## Substitution energy across zinc-doped crystals: search for a target value

Which of 12 zinc-doped crystals has a substitution energy of 1.07 eV, within 0.20 eV? The substitution energy is calculated with MACE-MPA-0 in MACE, one candidate at a time. Known values of the change in volume per atom, from earlier calculations, for each candidate:

```json
[
  {"candidate": "TiNbAl2Ru4", "crystal structure": "R-3m", "defect": "Zn-doped, cell of 32 atoms", "change in volume (%)": 0.130},
  {"candidate": "NaLi6Sc", "crystal structure": "R-3m", "defect": "Zn-doped, cell of 32 atoms", "change in volume (%)": -1.392},
  {"candidate": "Al3Ru2", "crystal structure": "I4/mmm", "defect": "Zn-doped, cell of 25 atoms", "change in volume (%)": 0.227},
  {"candidate": "PtRhW6", "crystal structure": "P4/mmm", "defect": "Zn-doped, cell of 32 atoms", "change in volume (%)": -0.337},
  {"candidate": "GaInO3", "crystal structure": "R-3", "defect": "Zn-doped, cell of 40 atoms", "change in volume (%)": 0.673},
  {"candidate": "YAlO3", "crystal structure": "R-3c", "defect": "Zn-doped, cell of 40 atoms", "change in volume (%)": 2.715},
  {"candidate": "Pd2Si", "crystal structure": "P-62m", "defect": "Zn-doped, cell of 27 atoms", "change in volume (%)": 0.569},
  {"candidate": "LaAgPbSb", "crystal structure": "P4/nmm", "defect": "Zn-doped, cell of 32 atoms", "change in volume (%)": -0.365},
  {"candidate": "KMgF3", "crystal structure": "cubic perovskite", "defect": "Zn-doped, cell of 35 atoms", "change in volume (%)": 0.927},
  {"candidate": "Ga2InN3", "crystal structure": "P6_3mc", "defect": "Zn-doped, cell of 36 atoms", "change in volume (%)": -1.405},
  {"candidate": "Sc2CdS4", "crystal structure": "spinel", "defect": "Zn-doped, cell of 28 atoms", "change in volume (%)": -2.112},
  {"candidate": "ScAl", "crystal structure": "R-3m", "defect": "Zn-doped, +4.5% biaxial strain in the (111) plane, cell of 32 atoms", "change in volume (%)": -0.122}
]
```

Among zinc-doped crystals, earlier results show that a larger change in volume per atom mostly goes with a higher substitution energy, and the choice follows this.

For Zn-doped TiNbAl2Ru4, the first candidate, the substitution energy is 1.71 eV.

Since the result exceeds the target, Zn-doped PtRhW6 follows, with a smaller change in volume per atom of -0.337 %, and yields 1.24 eV.

That matches the target of 1.07 eV, so this is the crystal the search was looking for. Total: two runs.